In this exercise, we search 12 films with (11-20) faces for one with a net spin moment per atom of 0.258 μB, to within 0.040 μB. Each candidate is calculated separately with PBEsol in GPAW 26.7.0.

The table below lists the mean nearest-neighbour distance for each candidate, taken from earlier calculations.

<table>
<tr><th>candidate</th><th>crystal structure</th><th>film</th><th>mean nearest-neighbour distance (Å)</th></tr>
<tr><td>MnCdSeS(11-20)</td><td>R3m</td><td>3.8 Å</td><td>2.4188</td></tr>
<tr><td>Mn2Co2SiGe(11-20)</td><td>P-6m2</td><td>6.0 Å</td><td>2.3720</td></tr>
<tr><td>AlCo(11-20)</td><td>R-3m</td><td>5.4 Å</td><td>2.3941</td></tr>
<tr><td>SrMn2As2(11-20)</td><td>P-3m1</td><td>4.0 Å</td><td>2.4798</td></tr>
<tr><td>KCrS2(11-20)</td><td>R-3m</td><td>7.2 Å</td><td>2.4986</td></tr>
<tr><td>CrFeTeSe(11-20)</td><td>P3m1</td><td>5.8 Å</td><td>2.3869</td></tr>
<tr><td>ZnCrTe2(11-20)</td><td>R-3m</td><td>7.9 Å</td><td>2.6746</td></tr>
<tr><td>Mn2Al3B10(11-20)</td><td>–</td><td>8 Å, Mn at the surface</td><td>1.8942</td></tr>
<tr><td>CoCu(11-20)</td><td>R-3m</td><td>4.9 Å</td><td>2.3718</td></tr>
<tr><td>CoNi(11-20)</td><td>R-3m</td><td>4.9 Å</td><td>2.3670</td></tr>
<tr><td>Ta2MnB6(11-20)</td><td>–</td><td>9 Å, Mn at the surface</td><td>1.9411</td></tr>
<tr><td>Mg3Zn5Ni2O10(11-20)</td><td>–</td><td>8 Å, Ni at the surface</td><td>2.0148</td></tr>
</table>

We pick candidates with one trend in mind. In earlier results for films with (11-20) faces, a larger mean nearest-neighbour distance mostly came with a larger net spin moment per atom.

For SrMn2As2(11-20), our first candidate, the calculation gives 1.352 μB. The value is too high, so we choose Mn2Al3B10(11-20), which has a smaller mean nearest-neighbour distance of 1.8942 Å. The calculation gives 0.284 μB. That is close enough: Mn2Al3B10(11-20) gives 0.284 μB. The search is finished after two runs.